Among 11 crystals that contain nitrogen, we look for one with a bulk modulus of 268.6 GPa, to within 9.0 GPa. Candidates are calculated one after another with rev-vdW-DF2 in CP2K.

Previous calculations supply the formation energy for all candidates. They are collected in the following table.

| candidate | structure | formation energy (eV/atom) |
|---|---|---|
| LiCSN | R3m | −0.418 |
| TiMoN2 | P4/mmm | −1.144 |
| InBSbN | P3m1 | 0.142 |
| InN | NiAs type | 0.321 |
| HfTiN2 | P4/mmm | −2.009 |
| ScNbN2Cl2 | P-6m2 | −1.146 |
| ZrN | rock salt | −1.962 |
| Au3N | ReO3 type | 0.886 |
| InN | wurtzite | −0.023 |
| ZrNbCN | P4/mmm | −1.158 |
| ScInN2 | P3m1 | −0.900 |

Earlier results for crystals that contain nitrogen show that those with a higher formation energy mostly have a lower bulk modulus. This guides the choice of the next candidate. The first candidate is ScNbN2Cl2, with a bulk modulus of 57.4 GPa. This is too low, so the next candidate has a lower formation energy: HfTiN2, at −2.009 eV/atom. It gives 274.5 GPa. That meets the tolerance. The search ends here after two runs.